The mean nearest-neighbour distance of Ba3Ti2TaO9 (P4/mmm) is to reach 2.158 Å within 0.001 Å. The biaxial strain in the (001) plane needed is found by calculations with r2SCAN in VASP 6.6.1. The available settings are limited to -2, -1, 0, +1 and +2 %.

At 0 %: 2.156 Å.
Current value: too low. Because stretching a crystal usually moves its atoms apart, the search moves to +2 % and obtains 2.167 Å.
The target lies between the results at 0 % and +2 %, so next +1 %: 2.162 Å.
The target 2.158 Å lies between the results for 0 % and +1 %, yet both miss the tolerance. The nearest is 0 %, at 2.156 Å. Interpolating linearly gives roughly +0.3 %.